### Searching crystals of space group R3m for a given minimum optical phonon frequency

The question now is which of 8 crystals of space group R3m has a minimum optical phonon frequency of 66 cm⁻¹, to within 2 cm⁻¹. I calculate the minimum optical phonon frequency with r2SCAN in VASP, one candidate at a time. I start from the volume per atom of the candidates, which is known from earlier calculations:

\begin{tabular}{lr}
\hline
candidate & volume per atom (Å³) \\
\hline
MnCdSe2 & 27.3 \\
AlInSbP & 27.5 \\
MnCdS2 & 23.8 \\
PtGeTeS & 20.1 \\
AlGaAsP & 21.6 \\
CdSnSeS & 23.9 \\
CdHgS2 & 25.8 \\
MnCdTe2 & 33.7 \\
\hline
\end{tabular}

Earlier results for crystals of space group R3m show that those with a larger volume per atom mostly have a lower minimum optical phonon frequency. I use this to guide my choice.

My first choice is CdSnSeS, with a result of 51 cm⁻¹. Too low, then. I move to PtGeTeS, whose volume per atom is smaller at 20.1 Å³, and get 80 cm⁻¹. A straight line through the last two results puts the target at a volume per atom of about 21.9 Å³. Of the crystals left, AlGaAsP comes nearest, at 21.6 Å³, and it gives 78 cm⁻¹. That is too high, so I turn to a crystal with a larger volume per atom: MnCdS2, at 23.8 Å³. It gives 65 cm⁻¹. The result lies within the tolerance of the target, which makes this the crystal I wanted.